Solving for pressure at a prescribed volume per atom of Li2AlAgN2 (Pmn2_1)

The pressure is sought at which the volume per atom of Li2AlAgN2 (Pmn2_1) comes to 10.621 Å³, within 0.060 Å³. The volume per atom is calculated with PBE in VASP 6.6.1. Runs can be made only at 0, 3, 6 and 12 GPa.

First run, at 0 GPa: 10.738 Å³. The value is too high. Given that pressure lowers the volume per atom, the appropriate next setting is 6 GPa. The run with 6 GPa gives 10.166 Å³. The target lies between the results at 0 GPa and 6 GPa, so 3 GPa, between them, is next. It gives 10.426 Å³. Search ended without a match. Adjacent settings 0 GPa and 3 GPa bracket 10.621 Å³, yet neither is within the tolerance. The nearer result is that of 0 GPa, 10.738 Å³. By linear interpolation, the target would be reached at about 1.1 GPa.